Finding a given band gap among crystals that contain zinc

The target is a band gap of 1.03 eV, within 0.10 eV. The candidates are 11 crystals that contain zinc. They are calculated one after the other with AM05+U in VASP.

Below are the candidates with their mean nearest-neighbour distance, taken from earlier calculations.

<table>
<tr><th>candidate</th><th>structure</th><th>mean nearest-neighbour distance (Å)</th></tr>
<tr><td>Mg2Zn2SeS3</td><td>P3m1</td><td>2.37</td></tr>
<tr><td>Zn2CdS3</td><td>P3m1</td><td>2.32</td></tr>
<tr><td>ZnS</td><td>R3m</td><td>2.31</td></tr>
<tr><td>Mg2ZnO3</td><td>P-3m1</td><td>2.10</td></tr>
<tr><td>ZnSnO3</td><td>Amm2</td><td>1.96</td></tr>
<tr><td>Zn2Pb2SeS3</td><td>P3m1</td><td>2.50</td></tr>
<tr><td>Zn2CdSe3</td><td>P3m1</td><td>2.45</td></tr>
<tr><td>Zn2CdTe3</td><td>P3m1</td><td>2.65</td></tr>
<tr><td>ZnSiO3</td><td>Amm2</td><td>1.70</td></tr>
<tr><td>ZnSe</td><td>zinc blende</td><td>2.42</td></tr>
<tr><td>Zn2Cd2SeS3</td><td>P3m1</td><td>2.41</td></tr>
</table>

We rely on a trend seen in crystals that contain zinc. There, the band gap is mostly smaller when the mean nearest-neighbour distance is larger. The trend applies only to crystals that contain zinc.

For the first candidate, Zn2Pb2SeS3, the band gap is 0.70 eV.

The value falls short. A smaller mean nearest-neighbour distance should help, so Zn2Cd2SeS3 (2.41 Å) is next. It gives 1.44 eV.

A linear estimate from the last two results points to a mean nearest-neighbour distance of about 2.46 Å. The closest candidate left is Zn2CdSe3, with 2.45 Å. Its result is 1.03 eV.

This is within the tolerance. The search is complete.